Our target is a minimum direct gap of 6.350 eV for HfO2 (P4_2/nmc), with a tolerance of 0.010 eV. The setting we vary is the biaxial strain in the (001) plane, and each run uses G0W0@LDA in ABINIT 10.8.3. The crystal structures were relaxed beforehand with PBEsol, a different method from the one used for these values. The workflow can run calculations only at 0, +0.5, +1 and +1.5 %.

We start at +0.5 % and obtain 6.546 eV. The result lies above the target. A second run at 0 % is needed to find the direction, and it gives 6.596 eV. Since the last step went the wrong way, we switch to +1.5 % and get 6.352 eV. Since this is close enough to 6.350 eV, within the tolerance, no further runs are needed. The search took three runs in total.